At what pressure does the lattice parameter a of KNaFeF4 (I4mm) come to 3.88 Å within 0.02 Å? I determined this with PET-OMat-S calculations in UPET. The available runs cover 0, 3, 6, 9 and 12 GPa and nothing in between.

The run at 0 GPa comes out at 4.19 Å. At this point the value was too high, and it is known that pressure usually shortens the lattice parameters. Following that, I tried 6 GPa, which gave 4.02 Å. A straight line through the last two runs reaches the target at about 10.9 GPa. The nearest setting available is 12 GPa, which gives 3.88 Å. That is close enough, so no further runs were needed.